The task is to find the pressure at which the Poisson's ratio of ZnO (zinc blende) reaches 0.4330, within 0.0030. Calculations with PBEsol in Quantum ESPRESSO 7.5 answer this. Calculations are available only at 0, 3, 6, 9 and 12 GPa.

The starting point is 0 GPa. There the value is 0.3786. The first run used an extreme setting. Its value was too low. Only settings on one side remain. The next run uses 3 GPa. It gives 0.3950.

A straight line through the last two runs reaches the target at about 10.0 GPa. The nearest available setting is 9 GPa. It gives 0.4225. By a straight line through the last two results, the target lies at about 11.3 GPa. Of the available settings, 12 GPa is nearest. It yields 0.4340. The tolerance is met. The search took four runs in total.